Here the goal is a mean nearest-neighbour distance of 1.6530 Å for SiC3 (R3m), to within 0.0008 Å, by adjusting the biaxial strain in the (0001) plane. I did the calculations with SevenNet-0 in SevenNet 0.13.0. My runs are limited to -0.75, 0, +0.75 and +1.5 %, with nothing in between.

At 0 % the first calculation gives 1.6424 Å. At this point the value is too low. Since stretching a crystal usually moves its atoms apart, I moved to +1.5 %, which gave 1.6533 Å. That falls inside the tolerance, and the search took two runs in total.